### Search for a target band gap among crystals that contain germanium

Among 8 crystals that contain germanium, one with a band gap of 0.863 eV within 0.060 eV is sought. Candidates are calculated one after another using PBE+D2 in Quantum ESPRESSO. The geometries used here come from an earlier relaxation with PBE+D3(BJ).

The mean atomic mass of each candidate is already known and is listed below.

```
candidate,structure,mean atomic mass (u)
GeSe2,CdI2 type,77
CoAg2GeO4,P-3m1,51
GeS2,P4_2/nmc,46
MoGeN2F4,Amm2,34
Ge2CO2,I-4m2,38
Ge2Sn2SeS7,P3m1,57
GaGeTe,R-3m,90
MoGeAs2F4,Amm2,49
```

Earlier results for crystals that contain germanium show that those with a higher mean atomic mass mostly have a smaller band gap. This trend guides the choice of candidates.

For the first candidate, Ge2CO2, the calculation gives 1.462 eV. As the result exceeds the target, the next candidate has a higher mean atomic mass. This is MoGeAs2F4, at 49 u, which gives 0.827 eV. This crystal is therefore the one sought, and the search ends.